A screen of crystals with the half-Heusler structure that contain silicon for a desired maximum atomic spin moment

Calculations with r2SCAN in VASP 6.6.1 are used to search 12 crystals with the half-Heusler structure that contain silicon for one whose maximum atomic spin moment comes to 0.51 μB, allowing a deviation of 0.10 μB, with one candidate calculated at a time. The density of states near the Fermi level of each candidate, known from earlier calculations, is listed in the following table.

| candidate | DOS within 0.2 eV of the Fermi level (states/eV per atom) |
|---|---|
| PdMoSi | 0.43 |
| NiMoSi | 0.44 |
| MnAgSi | 0.25 |
| MnAuSi | 0.25 |
| CoMoSi | 1.02 |
| CoNiSi | 1.16 |
| MnPtSi | 0.47 |
| VNiSi | 1.11 |
| TiVSi | 0.84 |
| HfCoSi | 0.86 |
| VWSi | 0.61 |
| MnHgSi | 0.30 |

For crystals with the half-Heusler structure that contain silicon, earlier results indicate that a higher density of states near the Fermi level mostly comes with a smaller maximum atomic spin moment. This relation is used to direct the search. For the first candidate, PdMoSi, the result is 1.74 μB. With the value too high, the next choice is VWSi, which has a higher density of states near the Fermi level of 0.61 states/eV per atom and gives 1.52 μB. The result lies above the target, so the next candidate should have a higher density of states near the Fermi level. This is HfCoSi, whose density of states near the Fermi level is 0.86 states/eV per atom, and it yields 0.67 μB. Since this is too high, a crystal with a higher density of states near the Fermi level is taken next: CoMoSi, with a density of states near the Fermi level of 1.02 states/eV per atom, which gives 0.49 μB. The search therefore ends with this crystal, which matches the target of 0.51 μB after four runs.